Finding the strain along [0001] under uniaxial stress that gives NaY2FeO6 (R-3) a chosen effective electron mass

At which strain along [0001] under uniaxial stress does the effective electron mass of NaY2FeO6 (R-3) come to 2.01 mₑ, within 0.01 mₑ? The following runs with r2SCAN in GPAW settle this. In this workflow the setting can take the values -1.5, 0, +1.5 and +3 % and nothing in between.

We start at 0 % and obtain 1.95 mₑ. This is below the target, and one run does not show which way to go, so a second run is made at +1.5 %. It gives 2.01 mₑ. With that, the target is reached within the tolerance and the workflow stops.